# Matching a wanted minimum optical phonon frequency among crystals of space group R3c

Our goal is a crystal with a minimum optical phonon frequency of 64.3 cm⁻¹, within 4.0 cm⁻¹, among 9 crystals of space group R3c. With PBEsol in VASP, we calculate one candidate at a time until we find one. The following table shows the mean nearest-neighbour distance for each candidate, as obtained in earlier calculations.

```
candidate  mean nearest-neighbour distance (Å)
HfZnO3                                   2.003
MgHfO3                                   2.028
LiNbO3                                   1.917
AlInSe3                                  2.561
CsGeF3                                   2.115
YScO3                                    2.092
AlInS3                                   2.420
AlGaO3                                   1.885
ZrCdO3                                   2.090
```

Since earlier results for crystals of space group R3c show that those with a larger mean nearest-neighbour distance mostly have a lower minimum optical phonon frequency, we let the mean nearest-neighbour distance guide our choice.

We start with YScO3, whose minimum optical phonon frequency comes out as 166.7 cm⁻¹. Too high. A crystal with a larger mean nearest-neighbour distance should bring us closer, so we try AlInSe3 with 2.561 Å, which gives 65.2 cm⁻¹. That makes this crystal the one sought, and no further candidates need to be checked.